### Search over pressure for a chosen Fermi velocity in Li (bcc)

The question is which pressure gives Li (bcc) a Fermi velocity of 8.14 ×10⁵ m/s, within 0.01 ×10⁵ m/s. It is answered by calculations with AM05, carried out in Elk. Before these calculations, the crystal structures were relaxed with PBE. Calculations are available only at the following settings: 0, 1, 2 and 4 GPa.

The first run, at 0 GPa, gives 8.35 ×10⁵ m/s. The first run was made at a setting at one end of the range, and its value was too high, so only settings on one side remain. The next run therefore uses 2 GPa, which gives 8.25 ×10⁵ m/s.

On a straight line through the two latest runs, the target falls at about 4.2 GPa. At 4 GPa, the nearest setting, the value is 8.14 ×10⁵ m/s. As this falls within the tolerance, the search is complete.